Among 14 crystals of space group Fm-3m that contain oxygen, we look for a lattice parameter a of 8.04 Å, allowing a tolerance of 0.03 Å. The lattice parameter a is computed with SevenNet-0 in SevenNet 0.13.0, one candidate at a time.

The mean atomic mass of each candidate is already known and is listed below.

| candidate | mean atomic mass (u) |
|---|---|
| Ca2TiPbO6 | 43.12 |
| Zn6SnPbO2 | 75.02 |
| SrGe2PbO6 | 53.61 |
| Sr2TiPbO6 | 52.63 |
| ZrHfCd2O6 | 59.05 |
| Y2TiAlO6 | 34.87 |
| TaAlSn2O6 | 54.13 |
| BaSrNb2O6 | 50.68 |
| Sr2TiSnO6 | 43.78 |
| Ba2YRuO6 | 56.06 |
| Ba2TiPbO6 | 62.57 |
| Sr2HfCrO6 | 50.17 |
| Li2NbVO6 | 25.37 |
| CaV2O6 | 26.44 |

Earlier results for crystals of space group Fm-3m that contain oxygen show a tendency for the lattice parameter a to be larger when the mean atomic mass is higher. This is used to guide the selection.

The search begins with CaV2O6. Its lattice parameter a is 7.52 Å. Since the result is too low, the next candidate should have a higher mean atomic mass. We choose Sr2TiSnO6, with 43.78 u, and obtain 8.06 Å. This crystal matches the target of 8.04 Å within the tolerance and is the one that was looked for.